Which of the crystals of space group I4/mmm has the wanted mean nearest-neighbour distance

Which of 10 crystals of space group I4/mmm has a mean nearest-neighbour distance of 2.6150 Å, within 0.0200 Å? The mean nearest-neighbour distance is calculated with r2SCAN in the unnamed code, one candidate at a time.

Below, each candidate is listed with its mean atomic mass, which is known beforehand.

| candidate | mean atomic mass (u) |
|---|---|
| Co2NiSi6 | 38.3 |
| TlPd3 | 130.9 |
| Nb4CN2 | 58.8 |
| Ti2MoCN2 | 38.6 |
| TiMoGe | 72.1 |
| Ru8W | 110.3 |
| In2NiF4 | 52.0 |
| HfSi2 | 78.2 |
| Sc2Ga2As3N | 58.5 |
| VAl3 | 33.0 |

The choice is guided by earlier results for crystals of space group I4/mmm, in which a higher mean atomic mass mostly comes with a larger mean nearest-neighbour distance.

We begin with Ti2MoCN2. Its mean nearest-neighbour distance comes out as 2.1204 Å. To bring the value up, we pick a crystal whose mean atomic mass is higher: Ru8W, at 110.3 u. The result is 2.6719 Å. To bring the value down, we pick a crystal whose mean atomic mass is lower: HfSi2, at 78.2 u. The result is 2.6664 Å. Since the value is too high, we choose TiMoGe, whose mean atomic mass is lower, at 72.1 u. Its result is 2.6185 Å. Its value matches the target of 2.6150 Å within the tolerance, and the search stops after four runs.